The aim is to identify, from 12 crystals that contain magnesium, a crystal whose maximum zone-centre phonon frequency without LO shift equals 184.77 cm⁻¹ with a tolerance of 20.00 cm⁻¹. Candidates are calculated one after another with PBE in VASP 6.6.1. Previously computed values of the mean nearest-neighbour distance are collected for all candidates in the following table.

| candidate | structure | mean nearest-neighbour distance (Å) |
|---|---|---|
| La2MgTiO6 | R-3 | 2.07 |
| Mg2TeS | P3m1 | 2.55 |
| MgS | rock salt | 2.61 |
| LiMgCdPd | F-43m | 2.82 |
| MgScTe2I | I-4m2 | 2.86 |
| MgCd2Te2S | Imm2 | 2.69 |
| SrMg2P2 | P-3m1 | 2.72 |
| Mg3Se2S | I-4m2 | 2.54 |
| MgGeO3 | R32 | 1.95 |
| MgCd3 | P6_3/mmc | 3.13 |
| MgCdO2 | P3m1 | 2.05 |
| LiMgAl | half-Heusler | 2.73 |

Previous results for crystals that contain magnesium reveal an inverse correlation: those with a larger mean nearest-neighbour distance mostly exhibit a lower maximum zone-centre phonon frequency without LO shift. This informs the order of evaluation.

1. MgScTe2I is calculated first and gives 264.06 cm⁻¹.
2. With the value too high, a larger mean nearest-neighbour distance is sought, and MgCd3 (3.13 Å) is selected. It returns 181.36 cm⁻¹.

The result agrees with 184.77 cm⁻¹ within the tolerance, so this crystal is the one sought.